A prescribed lattice parameter a for LaAs (rock salt) and the pressure required to reach it

The aim is to find the pressure that brings the lattice parameter a of LaAs (rock salt) to 6.1311 Å, within 0.0060 Å. This is done by a sequence of calculations with PET-OMat-S in UPET. The settings open to calculation are restricted to 0, 1, 2, 3 and 4 GPa.

The starting point is 0 GPa, for which 6.1953 Å is found. Because the current result is too high and pressure usually shortens the lattice parameters, the search proceeds to 2 GPa. The value found there is 6.1329 Å. This is within the tolerance, and the search ends.